### Matching a wanted band gap among crystals that contain arsenic

We look among 11 crystals that contain arsenic for a band gap of 2.0 eV, within 0.1 eV. The band gap is computed for a single candidate at a time, using HSEsol in the unnamed plane-wave code. Before these calculations, the structures had been relaxed with r2SCAN. The table below gives the mean atomic mass of each candidate, which is known in advance.

```
candidate          mean atomic mass (u)
Al2In2As3P (Pmm2)                  67.4
Ga2SbAs (Pmm2)                     84.0
In6SbAsP4 (Cm)                     84.1
Ga4SbAsP2 (R3m)                    67.2
GaIn2As3 (I-4m2)                   87.4
Al3InAsP3 (Pmm2)                   45.5
LaMnAsO (P4/nmm)                   71.2
In2AsP (P3m1)                      83.9
Al2In2As3P (Fmm2)                  67.4
In5Sb2AsP2 (R3m)                   95.4
CaAgAs (P6_3/mmc)                  74.3
```

The choice follows a trend seen in earlier results for crystals that contain arsenic. In these crystals, the band gap mostly falls as the mean atomic mass rises. A higher mean atomic mass usually means a smaller band gap.

Al2In2As3P (Fmm2) comes first. It gives 1.6 eV.

That falls short. Next is Ga4SbAsP2, whose mean atomic mass is lower at 67.2 u. The calculation yields 0.4 eV.

The rule of thumb fails for Ga4SbAsP2. Its result lies further off. Clearly the mean atomic mass is not the only factor, so the search goes on. To bring the value up, we need a lower mean atomic mass. Al3InAsP3 has 45.5 u and gives 2.0 eV.

That is close enough to 2.0 eV. The search among the crystals ends here.